For PtTe (R-3m), the volume per atom depends on the biaxial strain in the (0001) plane. The aim is a volume per atom of 22.510 Å³, within 0.030 Å³. We calculate it with PBE+D3(BJ) in GPAW. Calculations are available only at the following settings: -1, 0, +1 and +2 %.

We begin at 0 %. The result is 22.176 Å³. So far the result is too low. It is known that stretching a crystal usually gives it more volume. The search therefore moves to +2 %. The value there is 22.526 Å³. The target of 22.510 Å³ is thus met. The search required two runs. An interpolation between the runs places the exact value of 22.510 Å³ at about +1.91 %.